This section seeks, among 10 crystals that contain phosphorus, a crystal whose volume per atom equals 25.45 Å³ to within 0.20 Å³, with each candidate calculated in turn using LDA as implemented in GPAW.

Already known for each candidate is the mean atomic mass, which the following table lists.

```
candidate,structure,mean atomic mass (u)
In4AsP3,I-42m,78.4
MgCdPb2P4,I-4,84.4
Ga2AsP,Cm,61.3
GaIn2AsP2,Imm2,72.7
SiGeP2,P3m1,40.7
Al2B2Sb3P,P-6m2,59.0
Mg2SnPF3,P4/mmm,36.5
GaInP2,Pmc2_1,61.6
Al2Ga4As3P3,C2,54.2
MgCdSn2P4,I-4,62.3
```

For crystals that contain phosphorus, earlier results indicate that a higher mean atomic mass mostly comes with a larger volume per atom. This relation is used to direct the search.

The search begins with SiGeP2, whose volume per atom comes out as 22.42 Å³.

Since this is too low, a crystal with a higher mean atomic mass is taken next: Ga2AsP, with a mean atomic mass of 61.3 u, which gives 21.16 Å³.

With Ga2AsP, the result moves away from the target rather than towards it, indicating that the mean atomic mass is not the whole story. The search continues with the remaining candidates. With the value too low, the next choice is MgCdPb2P4, which has a higher mean atomic mass of 84.4 u and gives 25.52 Å³.

This crystal thus meets the target of 25.45 Å³, which concludes the search.